In2S3 (Cc): finding the share of S replaced by Se for a given lattice parameter c

For In2S3 (Cc), which share of S replaced by Se gives a lattice parameter c of 7.55 Å, within 0.02 Å? Each run is a PBEsol calculation in the unnamed plane-wave code. Only the following settings are available: 0, 33.3, 66.7, 83.3 and 100 %.

First run: 83.3 %, giving 7.61 Å. Too high. A single run cannot tell which way to go. The next run is at 33.3 %: 7.41 Å. The last two runs define a straight line. It hits the target near 68 %. The run at 66.7 %, the nearest setting, gives 7.54 Å. The run at 66.7 % gives 7.54 Å. This meets the target of 7.55 Å. The search took three runs.